A crystal with a formation energy of -1.763 eV/atom, within a tolerance of 0.060 eV/atom, is sought among 9 crystals that contain sulfur. Calculations are performed one crystal at a time, with PBE in VASP.

The table below lists the volume per atom of the candidates, as determined in earlier calculations.

\begin{tabular}{lr}
\hline
candidate & volume per atom (Å³) \\
\hline
VCuS2 (P-3m1) & 15.21 \\
Zn2Hg2SeS3 (P3m1) & 24.31 \\
Sm3GaFeS7 (P6\_3) & 21.41 \\
ZnIn2S4 (I-4) & 24.97 \\
KAg2SbS4 (I-42m) & 26.59 \\
Zn5Pb2Te6S (R3m) & 32.13 \\
Tm2NiS4 (spinel) & 22.20 \\
TlAgTeS (P1) & 31.11 \\
Sc3S2N (Immm) & 15.70 \\
\hline
\end{tabular}

Among crystals that contain sulfur, a larger volume per atom has mostly been found together with a higher formation energy in earlier results, and the search is guided accordingly. Starting with Zn5Pb2Te6S, a value of -0.382 eV/atom was obtained. As the last result is too high, Sm3GaFeS7, with a smaller volume per atom (21.41 Å³), was calculated next and gave -1.768 eV/atom. With this result inside the tolerance, the search among the crystals was concluded after two runs.